Which of 11 crystals that contain magnesium has a minimum direct gap of 1.4 eV, to within 0.1 eV? The minimum direct gap is calculated with HSE06@PBE in GPAW, one candidate at a time. Before these calculations were made, each structure was relaxed using r2SCAN+rVV10. We start from the following table, which gives the known mean atomic mass of each candidate.

```
candidate	mean atomic mass (u)
MgPbSe2 (Cm)	97.36
MgZnSn2O4 (P4mm)	48.89
MgSn5O6 (P4mm)	59.49
MgSnO2 (P4mm)	43.75
MgH2O2 (P-3m1)	11.66
MgSnS2 (P4/nmm)	51.78
MgI2 (CdI2 type)	92.70
MgSnTeS (R3m)	75.67
MgSn5S6 (P4mm)	67.52
MgZrGe2O5 (P3m1)	37.86
MgSnP2S6 (C2)	39.73
```

Previous results for crystals that contain magnesium suggest that a higher mean atomic mass generally accompanies a smaller minimum direct gap. The choice of candidate is guided by this. For the first candidate, MgI2, we obtain a minimum direct gap of 4.7 eV. To bring the value down, we move to MgPbSe2, whose mean atomic mass of 97.36 u is higher. Its result is 1.4 eV. That matches the target of 1.4 eV, so this crystal is the one sought.